Adjusting share of N replaced by Sb to set the lattice parameter b of GaIn3N4 (Pm)

This search determines the share of N replaced by Sb that brings the lattice parameter b of GaIn3N4 (Pm) to 3.96 Å, within 0.05 Å. Calculations use PBEsol and are performed in the unnamed plane-wave code. Runs are available only at the following settings: 0, 50, 75 and 100 %.

Starting at 100 %, the result is 4.52 Å. The first run used a setting at one end of the available range and gave a value above the target. Only settings on one side remain. The next run uses 50 % and gives 3.95 Å. This value lies within the tolerance around the target of 3.96 Å, so the search stops here.